**Searching crystals that contain tantalum for a target shear modulus**

Search over 15 crystals that contain tantalum for a shear modulus of 122 GPa, within 5 GPa. One PET-OMat-S calculation per candidate, run in UPET.

The candidates and their formation energies, as found in earlier calculations, are as follows.

<table>
<tr><th>candidate</th><th>structure</th><th>formation energy (eV/atom)</th></tr>
<tr><td>Ti2TaSiC4</td><td>P3m1</td><td>−0.11</td></tr>
<tr><td>Ta3AlNi8</td><td>R3m</td><td>−0.28</td></tr>
<tr><td>TiTaSi2Ge2</td><td>F222</td><td>−0.40</td></tr>
<tr><td>Ta2NbRu3</td><td>P4/mmm</td><td>−0.28</td></tr>
<tr><td>ZrTa2N3</td><td>P-6m2</td><td>−1.07</td></tr>
<tr><td>TaCoNiRu</td><td>Pmmm</td><td>−0.27</td></tr>
<tr><td>TiTa3NbC5</td><td>Imm2</td><td>−0.70</td></tr>
<tr><td>TiTaIrMo</td><td>F-43m</td><td>−0.57</td></tr>
<tr><td>Ta4Nb2CN5</td><td>Pm</td><td>−1.02</td></tr>
<tr><td>TaMoC2</td><td>P4/mmm</td><td>−0.25</td></tr>
<tr><td>TaNbRu2</td><td>P2/m</td><td>−0.29</td></tr>
<tr><td>Ta3VCrC5</td><td>R3m</td><td>−0.41</td></tr>
<tr><td>TiTaNb2Rh4</td><td>Amm2</td><td>−0.52</td></tr>
<tr><td>Ta4WCN4</td><td>P3m1</td><td>−0.86</td></tr>
<tr><td>TaVN2</td><td>P-6m2</td><td>−1.16</td></tr>
</table>

Earlier results for crystals that contain tantalum show that those with a higher formation energy mostly have a lower shear modulus. This guides the choice of the next candidate.

The search starts at TaNbRu2, which gives a shear modulus of 81 GPa. To bring the value up, TiTaIrMo is chosen for its lower formation energy (−0.57 eV/atom). Result: 107 GPa. From the last two results on a straight line, the target lies at about −0.73 eV/atom in formation energy. The run on TiTa3NbC5 (−0.70 eV/atom) gives 175 GPa. After three runs, no crystal was found. The search rule and the results point to a formation energy from −0.70 eV/atom to −0.57 eV/atom. No remaining candidate lies in that window. Closest so far: TiTaIrMo, with 107 GPa.